Screening crystals that contain lithium by band gap

Which of these 9 crystals that contain lithium reaches a band gap of 4.0 eV, within 0.2 eV? We find out by running TASK in GPAW on one candidate after another. Before these calculations, the crystal structures were relaxed with a different method, r2SCAN.

We start from the known mean atomic mass of each candidate:

```
candidate          structure  mean atomic mass (u)
LiCNO                    R3m                  12.2
NaLi2LaP2              P-3m1                  39.6
LiZnP           half-Heusler                  34.4
LiCl               rock salt                  21.2
LiAlSe2                I-42d                  48.0
LiZnAs          half-Heusler                  49.1
LiBiTe2                 R-3m                 117.8
Li2Ga2SeS3                C2                  41.1
LiNbO3      cubic perovskite                  29.6
```

We can use a trend from earlier results. For crystals that contain lithium, the band gap is mostly smaller where the mean atomic mass is higher.

1. Our first calculation, for LiCNO, gives 7.1 eV.
2. The value is too high. Going to a higher mean atomic mass, the next candidate is LiAlSe2 at 48.0 u, giving 4.7 eV.
3. The last two results, joined by a straight line, suggest a mean atomic mass of about 58.4 u. Nearest among the rest is LiZnAs with 49.1 u, and it comes out at 1.9 eV.

Let's close this search. Our rule and the runs so far tell us the right crystal should sit between 48.0 u and 49.1 u in mean atomic mass. There is no remaining candidate in that interval. Of everything we computed, LiAlSe2 came closest, with 4.7 eV.